Here I determine, with vdW-DF-cx calculations in SIESTA 5.4.2, the pressure at which PtSnS4 (P2/m) has a lattice parameter b of 3.625 Å within 0.001 Å. I can give results for 0, 1, 2 and 4 GPa only, since these are the settings at which runs are possible.

Starting at 0 GPa, I get 3.641 Å. So far the result is too high, and pressure usually shortens the lattice parameters. I therefore tried 1 GPa next and got 3.636 Å. A straight line through the last two runs reaches the target at about 3.2 GPa. The nearest available setting is 4 GPa, which gives 3.625 Å. This result is within the tolerance, which ends the search after three runs.